**Locating the shear strain between [100] and [001] at which MgCoNi2C (P4/mmm) attains a target mean nearest-neighbour distance**

The aim is to find the shear strain between [100] and [001] at which the mean nearest-neighbour distance of MgCoNi2C (P4/mmm) reaches 2.0378 Å, within 0.0006 Å. This is determined by a series of SevenNet-0 calculations in SevenNet. Within this study, a crystal can be evaluated at 0, +1.5, +3 and +4.5 % only.

At 0 %, the initial calculation yields 2.0497 Å. The initial calculation was made at an extreme setting and produced a value above the target. This leaves only settings on one side, and the search proceeds to +1.5 %, for which the result is 2.0458 Å. A linear estimate from the last two runs places the target near +4.6 %. The closest setting available is +4.5 %, which yields 2.0380 Å. The run at +4.5 % gives 2.0380 Å, which lies within the tolerance. The search thus ends after three runs.